**Finding the pressure that gives ZrSi2GeO8 (C2/m) a chosen density**

For ZrSi2GeO8 (C2/m), we look for the pressure that gives a density of 5.149 g/cm³ within 0.008 g/cm³. The density is calculated with PET-OMat-S, using UPET 0.3.1. The available settings are 0, 2, 4, 6 and 8 GPa. Values between them cannot be run.

Starting at 0 GPa, the calculation gives 4.984 g/cm³. The next run uses 2 GPa and gives 5.027 g/cm³. This choice follows from two facts: the value so far is too low, and pressure raises the density. A linear estimate from the last two runs puts the target near 7.7 GPa. We use the closest available setting, 8 GPa. It gives 5.148 g/cm³. The result meets the target of 5.149 g/cm³ within the tolerance. The search stops here.

The table below lists all runs described above, in the order in which they were made.

```
pressure (GPa)  density (g/cm³)
0                         4.984
2                         5.027
8                         5.148
```